A longitudinal speed of sound of 3.8 km/s, to within 0.2 km/s, is sought among 16 crystals of three elements. One candidate at a time is calculated with r2SCAN in the unnamed code.

The table below lists the candidates together with their volume per atom, as obtained in earlier calculations.

| candidate | structure | volume per atom (Å³) |
|---|---|---|
| MgGeN2 | P3m1 | 11.9 |
| SnPb3Se4 | Cmmm | 28.9 |
| GeSn4Te5 | R-3m | 31.1 |
| MgHg4S5 | I-4m2 | 25.3 |
| Yb4SeS3 | Pm-3m | 22.3 |
| Sc3InO6 | R3 | 12.0 |
| MnCo2Sb | Heusler | 13.3 |
| Ca2In2O5 | Pmm2 | 15.5 |
| In6AsN5 | P31m | 17.2 |
| RbPbI3 | cubic perovskite | 50.8 |
| Y3AlN4 | Pm | 15.7 |
| TiNb2C3 | P-3m1 | 10.9 |
| Hf2CO | P-3m1 | 12.2 |
| NbV5Ni2 | P-4m2 | 13.1 |
| GePb4C3 | P-43m | 21.8 |
| Sc2InN3 | P-3m1 | 11.8 |

The choice is guided by earlier results for crystals of three elements, in which the longitudinal speed of sound is mostly lower where the volume per atom is larger.

For MgGeN2, the first candidate, a longitudinal speed of sound of 7.6 km/s is calculated. Since the result is too high, a larger volume per atom is required. The candidate GeSn4Te5 (31.1 Å³) gives 3.8 km/s. The search is ended here, since this crystal is the one sought. It was found after two runs.